We search 17 crystals that contain zinc for a Young's modulus of 84.5 GPa within 6.0 GPa, computing one candidate at a time with PET-OMAD-S in UPET.

We start from known values. The next table gives the mean nearest-neighbour distance of each candidate from earlier work.

```
candidate     structure  mean nearest-neighbour distance (Å)
Zn3CdO4            P3m1                                1.985
Zn2Cd4Se3S3          Pc                                2.456
NbZn2BiN4            Pm                                1.996
Zn4Te3Se          P-4m2                                2.569
Zn2CdSe3           P3m1                                2.468
ZnCd2Te3          I-4m2                                2.729
ZnAl2SnN4            Pm                                1.922
Zn5CdTeSe3S2         Cm                                2.408
VZn3N3         P6_3/mmc                                1.872
Zn2Pd3           I4/mmm                                2.577
Mg2Zn2TeSe3          Pm                                2.496
Zn5Te3Se2           R3m                                2.515
MgZnGe2O6            R3                                1.902
Zn3CdS4           P-43m                                2.353
ZnCdBi4S8           I-4                                2.522
Zn2BeSe3          I-4m2                                2.343
LiZnH2           P4/mmm                                1.909
```

Earlier results for crystals that contain zinc show that a larger mean nearest-neighbour distance mostly goes with a lower Young's modulus. We use this to choose the next candidate.

The search begins with MgZnGe2O6. The calculation yields a Young's modulus of 205.4 GPa.

That is too high, so the next candidate has a larger mean nearest-neighbour distance: Zn4Te3Se, with 2.569 Å. It gives 61.6 GPa.

A straight line through the two latest results reaches the target at a mean nearest-neighbour distance of about 2.463 Å. The best match left is Zn2CdSe3 (2.468 Å), and it yields 59.4 GPa.

Contrary to the rule, Zn2CdSe3 moves away from the target. So the mean nearest-neighbour distance is only part of the picture, and the search goes on. Since the value falls short of the target, Zn2BeSe3 comes next, with a smaller mean nearest-neighbour distance of 2.343 Å. It gives 85.9 GPa.

The value is close enough to 84.5 GPa, so this crystal is the answer.